The density of Si6Ge5C (P3m1) depends on the biaxial strain in the (0001) plane. We look for the biaxial strain in the (0001) plane that gives 3.766 g/cm³, within 0.020 g/cm³. For this we run PBEsol calculations in GPAW. The runs are limited to -3, -1.5, 0, +1.5 and +3 %.

We start at 0 %. The result is 3.845 g/cm³.

The result so far is too high. We know that stretching a crystal usually lowers its density. So the next run uses +3 %. It gives 3.669 g/cm³.

A straight line through the last two runs reaches the target at about +1.3 %. The nearest available setting is +1.5 %. It gives 3.756 g/cm³.

This value is close enough to the target. No further runs are needed.